Finding the strain along [0001] under uniaxial stress that gives NbN (NiAs type) its wanted maximum zone-centre phonon frequency without LO shift

For NbN (NiAs type), we search for the strain along [0001] under uniaxial stress that yields a maximum zone-centre phonon frequency without LO shift of 651 cm⁻¹ within 2 cm⁻¹, running PBEsol calculations in VASP. We restrict the runs to 0, +1, +2 and +3 %, and no intermediate settings are computed.

We begin at 0 % and obtain 662 cm⁻¹.

With the first run at the edge of the range and its value too high, every remaining candidate lies on one side. The search turns to +1 % and obtains 651 cm⁻¹.

This is within the tolerance of the target value, so the search ends.